ReWSe3S (single layer): biaxial strain in its plane required for a given density of states near the Fermi level

Question: at which biaxial strain in its plane does the density of states near the Fermi level of ReWSe3S (single layer) reach 0.45 states/eV per atom, within 0.01 states/eV per atom? Answered by calculations with r2SCAN in VASP 6.6.1. All structures were first relaxed with PBEsol. Only the settings -1.5, 0, +1.5 and +3 % are available for calculation.

At 0 %, the first run gives 0.39 states/eV per atom. Since the value is too low and one run cannot show the direction, the next run is at +3 %. It gives 0.52 states/eV per atom. A straight line through the last two runs reaches the target at about +1.4 %. The nearest available setting is +1.5 %, which gives 0.44 states/eV per atom. The result lies within the tolerance around the target 0.45 states/eV per atom. The search stops after three runs.